## Finding the biaxial strain in the (001) plane that gives Ge2N2O (Cmc2_1) a chosen volume per atom

The aim is to set the biaxial strain in the (001) plane so that Ge2N2O (Cmc2_1) reaches a volume per atom of 14.37 Å³, to within 0.02 Å³. Calculations with PET-OMat-S in UPET are used for this. Bear in mind that the runs are limited to 0, +0.5, +1 and +1.5 %.

At 0 %, the starting point, the value is 14.26 Å³. So far the value is too low. Since stretching a crystal usually gives it more volume, the search moves to +0.5 %. The result is 14.37 Å³. The result falls within the tolerance. No further runs are needed.